Here we search 11 crystals that contain nitrogen for a minimum direct gap of 3.507 eV, to within 0.100 eV. Each candidate is calculated in turn with r2SCAN+rVV10, using VASP. The structures used here had been relaxed beforehand with a different method, PBE+D3(BJ). Each candidate's mean atomic mass is already available. Here they are.

| candidate | mean atomic mass (u) |
|---|---|
| Al2GaBN4 (Cm) | 24 |
| GaB3PN3 (Pmm2) | 22 |
| AlB3P2N2 (Imm2) | 19 |
| InB3N4 (Imm2) | 25 |
| ScBN2 (R3) | 21 |
| TiPbN2 (P3m1) | 71 |
| AlB5Sb3N3 (C2) | 41 |
| GaBPN (P-6m2) | 31 |
| GaH4NF4 (I4/mcm) | 16 |
| Al2B2PN3 (Pmm2) | 19 |
| TiBrN (Pmmn) | 47 |

The choice is guided by a trend seen earlier for crystals that contain nitrogen: those with a higher mean atomic mass tend to have a smaller minimum direct gap.

The search opens with GaBPN, and the result is 1.052 eV.

Since the value falls short, we turn to GaH4NF4, with a lower mean atomic mass of 16 u. The result is 5.977 eV.

Joining the last two results with a straight line suggests a mean atomic mass near 24 u. Among those left, Al2GaBN4 is nearest with 24 u. It comes out at 3.451 eV.

That matches 3.507 eV closely enough, so this crystal is the one.